**Finding the pressure at which NbAlO4 (P2_1/c) reaches a target volume per atom**

At which pressure does the volume per atom of NbAlO4 (P2_1/c) come to 9.09 Å³, within 0.02 Å³? This question is answered here with PBEsol calculations in VASP. Only the settings 0, 3, 6 and 9 GPa were available for the runs.

At 0 GPa, the first calculation gives 9.39 Å³. It is known that pressure lowers the volume per atom. As the current value was too high, this pointed towards 3 GPa, and that run returned 9.28 Å³. According to a straight line through the last two points, the target lies at about 8.2 GPa. The nearest setting that can be used is 9 GPa, which gives 9.08 Å³. As this falls within the allowed deviation from 9.09 Å³, the search stopped here, having taken three runs in total.